In this protocol the effective electron mass of 12 crystals that contain magnesium is calculated one crystal after the other with LDA in Quantum ESPRESSO until one of them reaches 0.25 mₑ within 0.02 mₑ. Earlier calculations provide the band gap for every candidate, and these values are collected in the table below.

```
candidate              band gap (eV)
MgSiAs2 (Pna2_1)                1.32
MgHgO2 (R-3m)                   1.76
CaMg2PN (P4/mmm)                0.33
Mg2TiSn3O10 (Cm)                2.77
Mg2TiGeO6 (R3)                  3.31
Mg2TeSe (Cm)                    2.00
Mg2CdHg2Se5 (I-4m2)             0.31
MgSiO3 (C2/m)                   4.71
MgGeN2 (I-42d)                  2.83
CaMg4O5 (Immm)                  4.44
MgZn2O3 (Cmc2_1)                1.73
LiMgAs (half-Heusler)           1.24
```

In earlier results for crystals that contain magnesium, those with a larger band gap have mostly shown a larger effective electron mass too, and the selection of candidates relies on this.

1. For MgSiO3, with which the search opens, the result is 0.44 mₑ.
2. To bring the value down toward the target, a crystal with a smaller band gap is chosen next: CaMg4O5, at 4.44 eV, which gives 0.37 mₑ.
3. The result is above the target, so we continue with MgGeN2, a candidate with a smaller band gap (2.83 eV), and obtain 0.25 mₑ.

This lies within the tolerance around the target of 0.25 mₑ, so this crystal is the one sought, found after three runs.